### Reaching a target density in AlBN2 (P3m1) by adjusting the biaxial strain in the (0001) plane

The target is a density of 3.46 g/cm³ for AlBN2 (P3m1), with a tolerance of 0.02 g/cm³. Runs with PET-OMAD-S in UPET are made at different values of the biaxial strain in the (0001) plane until it is met. Calculations are available only at -4.5, -3, -1.5 and 0 %.

The search begins at 0 %, which yields 3.32 g/cm³. The value so far is too low. It is known that stretching a crystal usually lowers its density. The next run therefore uses -3 %, which gives 3.49 g/cm³.

With the target between the values at -3 % and 0 %, the search moves to -1.5 %. This run gives 3.41 g/cm³. Between -3 % and -1.5 % there is no further setting to try. The target of 3.46 g/cm³ lies between their results, yet both miss the tolerance. The nearer result, 3.49 g/cm³, belongs to -3 %. A linear estimate puts the crossing at about -2.4 %.